**Finding the pressure that gives Ba3ZrSn2O9 (P4/mmm) a chosen volume per atom**

This search uses rigid-ion Morse in LAMMPS to find the pressure at which Ba3ZrSn2O9 (P4/mmm) reaches a volume per atom of 13.81 Å³ within 0.03 Å³. The available settings are 0, 2, 4, 6 and 8 GPa. Any answer therefore has to be one of these values.

To start, we try 0 GPa, which gives 14.31 Å³. The result so far is too high. Since pressure lowers the volume per atom, the next setting should lie on the side that corrects this, so we ran 2 GPa, which gave 14.14 Å³.

From a linear estimate based on the last two runs, about 5.9 GPa should reach the target. The closest setting available is 6 GPa, giving 13.83 Å³. This meets the target within the tolerance, and the search stops here. All together, three runs were made.

All runs mentioned so far appear below, listed in the order they were made.

| pressure (GPa) | volume per atom (Å³) |
|---|---|
| 0 | 14.31 |
| 2 | 14.14 |
| 6 | 13.83 |